### Determination of the thickness of a film with (100) faces that gives Sc2AlIn2N5 (C2/m) a specified work function

The objective is a work function of 4.990 eV for Sc2AlIn2N5 (C2/m), to within 0.006 eV, by adjusting the thickness of a film with (100) faces. Each run is a PBEsol calculation in VASP 6.6.1. Calculations are available only at the following settings: 4.6, 9.1, 13.7 and 18.3 Å.

The search begins at 13.7 Å, which gives 5.081 eV. This is above the target. As a single run does not show in which direction to move, a second run is made at 18.3 Å. It gives 5.110 eV.

As the last step went the wrong way, the next setting, 9.1 Å, is chosen on the other side. It gives 5.056 eV. The last step went in the right direction but not far enough. The next run, at 4.6 Å, gives 4.987 eV. This meets the tolerance, and the search is complete after four runs.

A summary of the runs, arranged in the order in which they were made, is given in the following table.

<table>
<tr><th>thickness (Å)</th><th>work function (eV)</th></tr>
<tr><td>13.7</td><td>5.081</td></tr>
<tr><td>18.3</td><td>5.110</td></tr>
<tr><td>9.1</td><td>5.056</td></tr>
<tr><td>4.6</td><td>4.987</td></tr>
</table>